## Setting the lattice parameter b of Bi2Te3 (R-3m) by variation of share of Te replaced by Se

The aim was to find the share of Te replaced by Se at which the lattice parameter b of Bi2Te3 (R-3m) reached 4.186 Å, within 0.010 Å. This was determined by calculations with PET-OMat-S+D3(BJ) in UPET 0.3.1. Runs were possible only at the following settings: 0, 33.3, 66.7, 83.3 and 100 %.

Starting at 0 %, the calculation gave a value of 4.401 Å. Because the opening run sat at an extreme of the range and its result exceeded the target, the search continued from the one side left open. Setting 33.3 % was tried next and yielded 4.315 Å. Drawing a straight line through the two most recent results gave an estimate of about 83 %. At 83.3 %, the nearest setting available, the value was 4.186 Å. This value satisfied the tolerance set for the target, and the search finished after three runs in total.